## Adjusting the strain along [100] under uniaxial stress to reach a required minimum direct gap of Ge2SiN4 (I-42d)

The aim is to find the strain along [100] under uniaxial stress that brings the minimum direct gap of Ge2SiN4 (I-42d) to 2.514 eV, with a tolerance of 0.010 eV. Runs were done with PBE in VASP 6.6.1. Runs can only be performed at the following settings: -3, -1.5, 0, +1.5 and +3 %.

A first calculation was made at 0 %, giving 2.446 eV.

The value is below the target. Since a single run does not show which way to go, a second one was made at +1.5 %, giving 2.370 eV.

The linear estimate based on the last two points is about −1.3 %. Since −1.5 % is the nearest setting that can be used, it was run next and yields 2.512 eV.

The target of 2.514 eV is thus met within tolerance, and the search stops here.

All runs described above are listed below in the order in which they were carried out.

| strain (%) | minimum direct gap (eV) |
|---|---|
| 0 | 2.446 |
| 1.5 | 2.370 |
| −1.5 | 2.512 |